### Selection of a crystal from crystals that contain sulfur for a set density

The aim was to find which of 13 crystals that contain sulfur had a density of 2.4 g/cm³, within 0.2 g/cm³. The density was calculated with PBEsol+D3(BJ) in SIESTA for one candidate at a time.

The candidates are listed below together with their mean atomic mass, which was known in advance.

```
candidate            mean atomic mass (u)
Al2SeS (Cm)                            41
BaBiS2F (P4/nmm)                       86
Ag2S (antifluorite)                    83
Cd3TeS2 (P3m1)                         88
CaBiS2F (P4/nmm)                       66
Hg5SeS4 (I-4m2)                       121
CdHgSeS (P3m1)                        106
Cd4TeSeS2 (Cm)                         90
SiS2 (I-42d)                           31
SnS2 (I-42d)                           61
Al4Se3S (P3m1)                         47
Zn3Cd3Te5S (P3m1)                     100
Zn5SeS4 (I-4m2)                        53
```

In earlier results for crystals that contain sulfur, crystals whose mean atomic mass was higher mostly also had a higher density. Candidates were chosen with this in mind.

The search began with CaBiS2F, which gave a density of 5.4 g/cm³. Being too high, the result led to the choice of SiS2, a crystal with a lower mean atomic mass of 31 u, which yielded 2.5 g/cm³. The crystal was therefore the one sought, and the search concluded.